Finding the strain along [001] under uniaxial stress that gives SrTi2PbO6 (Imm2) a target effective electron mass

The question is at which strain along [001] under uniaxial stress the effective electron mass of SrTi2PbO6 (Imm2) reaches 0.87 mₑ, within 0.01 mₑ. I answered it with r2SCAN calculations in the unnamed plane-wave code. The only settings I can do runs at are -1.5, 0, +1.5 and +3 %.

I started at +1.5 % and got 0.82 mₑ. This is below the target, but one run isn't enough to know where to go, so the second run was at −1.5 %, giving 0.74 mₑ. Linearly, the last two runs point to about +3.4 %. I used +3 %, the nearest available setting, which comes out at 0.86 mₑ. Since this is within the tolerance, I ended the search here.